Search among single layers for a target effective electron mass

The question was which of 8 single layers had an effective electron mass of 0.224 mₑ, within 0.008 mₑ. It was answered by TPSS calculations in VASP 6.6.1, one candidate after another. The crystal structures had been relaxed with r2SCAN before these calculations.

Before the search, the band gap of each candidate was already known from earlier calculations:

| candidate | band gap (eV) |
|---|---|
| BiSbS3 | 0.93 |
| BiSbSe3 | 0.70 |
| BiSbTe3 | 0.83 |
| Ga2In2SeS3 | 2.02 |
| AlGa3In4Se2S6 | 2.10 |
| Al3GaIn4Se2S6 | 2.23 |
| AlGaIn2SeS3 | 2.16 |
| Al2In2SeS3 | 2.30 |

Among single layers, a larger band gap mostly went with a larger effective electron mass in earlier results, and the search made use of this. The search started from BiSbS3, which gave 0.207 mₑ. Since the value was too low, Ga2In2SeS3 was calculated next, as its band gap of 2.02 eV was larger. The result was 0.218 mₑ. This crystal met the target of 0.224 mₑ and was therefore the one sought.